We looked for the pressure that brings the lattice parameter b of Ga4BiAs3 (Pmm2) to 8.2061 Å, with a tolerance of 0.0200 Å, using PBEsol in VASP. The runs were limited to 0, 2, 4, 6 and 8 GPa, so no other settings were available to us.

The first run, at 0 GPa, gives 8.2442 Å. Our current value is too high. From physics we expect that pressure usually shortens the lattice parameters. Following that, we chose 4 GPa, and it gave 8.0861 Å. The runs at 0 GPa and 4 GPa enclose the target. At 2 GPa, between them, the result is 8.1594 Å. So the search ends without a match. The results for the neighbouring settings 0 GPa and 2 GPa bracket 8.2061 Å, but both are outside the tolerance. We report 0 GPa, which is closest with 8.2442 Å. A straight-line estimate between the two gives about 0.9 GPa.